Target band gap among crystals of three elements

Which of 10 crystals of three elements has a band gap of 1.1 eV, within 0.2 eV? Candidates are calculated one at a time with HSE06 in VASP. The table below gives the volume per atom of each candidate. All values come from earlier calculations.

| candidate | structure | volume per atom (Å³) |
|---|---|---|
| B4SbP3 | I-42m | 12.88 |
| NaCN | Pmmn | 16.19 |
| YAlO3 | cubic perovskite | 9.93 |
| AlAuSe2 | I-42d | 24.20 |
| TiSiO4 | I-4m2 | 9.95 |
| Pt4Se3S | P-1 | 18.94 |
| In2TeSe | Fmmm | 31.06 |
| Li2CO3 | P6_3/mcm | 8.09 |
| SnPbTe2 | R3m | 34.88 |
| NiSiGe | half-Heusler | 14.15 |

Earlier results are available for crystals of three elements. They show that the band gap mostly falls as the volume per atom rises, so a larger volume per atom points to a smaller band gap. This guides the selection.

The search starts with TiSiO4, which gives 3.7 eV.

Too high a result calls for a larger volume per atom. The candidate Pt4Se3S, at 18.94 Å³, gives 1.0 eV.

The crystal therefore meets the target. No further candidates were examined.